Choice of the share of Ni replaced by Mn for a wanted density in TiNi2O4 (spinel)

The task is set for TiNi2O4 (spinel). At which share of Ni replaced by Mn does its density come to 4.91 g/cm³, within 0.03 g/cm³? Calculations with rigid-ion Morse in LAMMPS are used to answer this. Only the settings 0, 25, 50, 75 and 100 % are available for runs.

The first run is made at 25 %. It gives 4.97 g/cm³. This result is too high. To find the direction, a second run is needed. At 75 %, it gives 4.63 g/cm³. The results at 25 % and 75 % lie on either side of the target. A run at 50 %, between the two, gives 4.80 g/cm³. Between 25 % and 50 %, no further settings are available. The target of 4.91 g/cm³ falls between their results, but neither is within the tolerance. The closer value, 4.97 g/cm³, is given by 25 %. By a straight line between the two results, the target would be reached at about 34 %.